**Matching a required transverse speed of sound within a set of crystals that contain silicon**

This entry documents a search among 11 crystals that contain silicon for a transverse speed of sound of 4.51 km/s (tolerance 0.10 km/s), evaluating candidates individually with rev-vdW-DF2 in CP2K 2026.2. The mean atomic mass of each candidate is already known and is listed below.

```
candidate,structure,mean atomic mass (u)
SiC3,P-4m2,16.0
PtSi2,Pnnm,83.8
Sc3GaSi,Pm-3m,46.5
SiSn,zinc blende,73.4
Si3Ge5Pb2,I-4m2,86.2
Si2GeSn,P-4m2,61.9
Si3N4,I-43d,20.0
SiGe,zinc blende,50.4
Si2SnC,Fmm2,46.7
SiO2,P6_222,20.0
OsSi,CsCl type,109.2
```

Among crystals that contain silicon, a higher mean atomic mass has mostly gone with a lower transverse speed of sound in earlier results, and the search uses this as a guide. The search starts with SiSn, which gives 2.91 km/s. This result is too low. A crystal with a lower mean atomic mass is therefore next. This is SiGe, with a mean atomic mass of 50.4 u. It gives 3.84 km/s. Too low, so the search moves to a lower mean atomic mass. Sc3GaSi, with 46.5 u, gives 3.47 km/s. The result for Sc3GaSi does not follow the rule of thumb and lies further from the target. The mean atomic mass alone is thus an incomplete guide. Since the result is below target, SiO2 is chosen for its lower mean atomic mass of 20.0 u. It gives 4.50 km/s. With this result the target of 4.51 km/s is met within the tolerance, and this crystal is therefore the answer.